At which biaxial strain in the (001) plane does the maximum zone-centre phonon frequency without LO shift of C (diamond) reach 1332 cm⁻¹, within 4 cm⁻¹? We answer this with PBEsol calculations in VASP. We can only run the calculation at the following settings: -2, -1, 0, +1 and +2 %.

The starting run at 0 % comes out at 1306 cm⁻¹. The value is below the target, but one run does not show the direction. So we try −2 %, which gives 1356 cm⁻¹.

Drawing a straight line through the last two points, we expect the target at about −1.0 %. At −1 %, the nearest setting we can use, the result is 1331 cm⁻¹. This matches the target of 1332 cm⁻¹ within the tolerance, so the search stops after three runs.